# Search over pressure for a target lattice parameter b in MgZnO2 (Cm)

This search looks for the pressure that brings the lattice parameter b of MgZnO2 (Cm) to 3.2891 Å within 0.0020 Å. All runs use PET-OMat-S in UPET. Runs are possible at 0, 2, 4 and 6 GPa only, so the answer has to be one of these settings.

At 6 GPa, the first run yields 3.2612 Å. So far the result is too low, and because pressure usually shortens the lattice parameters, the search moves to 4 GPa. There the calculation gives 3.2740 Å. Drawing a straight line through the last two results puts the target at about 1.6 GPa. Of the available settings, 2 GPa is nearest, and it gives 3.2886 Å. With this value inside the tolerance, the search stops after three runs.